Finding the pressure that gives ZnSiN2 (P-6m2) the Fermi velocity we want

The question was at which pressure the Fermi velocity of ZnSiN2 (P-6m2) reaches 5.398 ×10⁵ m/s, within 0.010 ×10⁵ m/s. I answered it with r2SCAN+D3(BJ) calculations in VASP. Runs are possible at 0, 3, 6 and 12 GPa and at no setting in between.

At 0 GPa, the first result was 5.238 ×10⁵ m/s.
After the first result came back too low at an end of the range, the search could only go one way. 3 GPa was next in line and returned 5.330 ×10⁵ m/s.
A straight line through the last two runs reaches the target at about 5.2 GPa. The nearest setting available is 6 GPa, which gave 5.399 ×10⁵ m/s.
With that, the target of 5.398 ×10⁵ m/s is met within the tolerance, and the search is done.